The strain along [100] under uniaxial stress is varied until the calculated minimum direct gap of Al2GaIn3N6 (Cm) comes within 0.006 eV of 0.715 eV. All runs use PBEsol in ABINIT. No settings other than -3, -2, -1 and 0 % are accessible to calculation.

At 0 %, the first run yields 0.792 eV. At the limit of the range the value obtained was higher than required. The search therefore moves inward to -2 %, for which the calculation gives 0.718 eV. This result lies within the tolerance, and the search ended.